**Biaxial strain in the (110) plane as a control on the volume per atom of TiCu (P4/nmm)**

My aim in this section is to find the biaxial strain in the (110) plane at which TiCu (P4/nmm) attains a volume per atom of 14.58 Å³, to within 0.05 Å³. The calculations were done with optB88-vdW, using VASP 6.6.1. Calculations are available only at the following settings: -3, -1.5, 0, +1.5 and +3 %.

A first calculation at 0 % yields 14.29 Å³.

It is known that stretching a crystal usually gives it more volume. With the current value too low, this points me towards +1.5 %, where the result is 14.55 Å³. The result falls within the tolerance, and two runs were enough to reach it.